A crystal of specified volume per atom from crystals of space group Pnma

The 17 crystals of space group Pnma are searched for a volume per atom of 22.2 Å³, within 0.8 Å³, by calculating one candidate at a time with PBE in VASP. The table gives the mean atomic mass, already known, for every candidate.

| candidate | mean atomic mass (u) |
|---|---|
| Tm2CrB2 | 82 |
| SrH2 | 30 |
| LaTl4NiAu | 173 |
| ErInCo2Ni3 | 82 |
| Sm2TbFeSi2 | 95 |
| TlPbBr3 | 130 |
| CaHfTe3 | 120 |
| PtGe | 134 |
| TmZn2CoAs3 | 83 |
| TiPtSi | 90 |
| ZrAu4 | 176 |
| Ho2NiS4 | 74 |
| CrNiP | 47 |
| BaNiSn4 | 112 |
| CaH2 | 14 |
| ZrMnGe | 73 |
| LuNiSn | 117 |

For crystals of space group Pnma, earlier results link a higher mean atomic mass mostly to a larger volume per atom. The search uses this to choose candidates.

The search starts with TmZn2CoAs3, whose volume per atom comes out as 18.4 Å³. Too low. Next is BaNiSn4, whose mean atomic mass is higher at 112 u, giving 28.6 Å³. By a straight line through the last two results, the target lies at a mean atomic mass of about 94 u. Sm2TbFeSi2 (95 u) is nearest and yields 22.7 Å³. This crystal meets the target 22.2 Å³ within the tolerance and ends the search after three runs.